Target: a volume per atom of 15.93 Å³ for Si11Sn (C222), within 0.03 Å³. To get there, the biaxial strain in the (001) plane is changed and each run is calculated in VASP 6.6.1 with r2SCAN. Calculations are limited to -1.5, -0.75, 0, +0.75 and +1.5 %.

Beginning with 0 %, the value comes out at 16.30 Å³. Current value too high. As stretching a crystal usually gives it more volume, -0.75 % is the setting to try now. It gives 16.12 Å³. Straight-line estimate: -1.54 %. The run at -1.5 %, nearest to it, yields 15.94 Å³. Target reached, and the search ends after three runs.